### Searching crystals that contain zinc for a given Young's modulus

Out of 11 crystals that contain zinc, which one has a Young's modulus of 104.40 GPa, within 3.00 GPa? We calculate Young's modulus one candidate at a time with vdW-DF-cx in SIESTA 5.4.2.

The table below collects the volume per atom of the candidates, as found in earlier calculations.

| candidate | volume per atom (Å³) |
|---|---|
| ZnO (P4_2/mnm) | 12.624 |
| ZnCdTe2 (P3m1) | 32.033 |
| ZnO (wurtzite) | 12.069 |
| ZnCuAgSnS4 (I-4) | 21.549 |
| ZnGeN2 (R3m) | 11.813 |
| ZnO (zinc blende) | 12.067 |
| MgZnSe2 (R-3m) | 20.043 |
| ZnAg2SnS4 (I-42m) | 23.045 |
| MgZn4Se2S3 (R3m) | 22.059 |
| Zn4Te3Se (P-43m) | 27.696 |
| Zn4TeSe3 (P-43m) | 24.779 |

Earlier results for crystals that contain zinc show that those with a larger volume per atom mostly have a lower Young's modulus. We can use that to guide the choice. The first candidate is ZnCdTe2, which gives 40.63 GPa. This is too low. A crystal with a smaller volume per atom is next. This is ZnCuAgSnS4, with a volume per atom of 21.549 Å³. It gives 51.12 GPa. Since the result is below the target, we pick ZnO (P4_2/mnm) with its smaller volume per atom of 12.624 Å³. That gives 105.03 GPa. That's within the tolerance of the target, so we have found our crystal.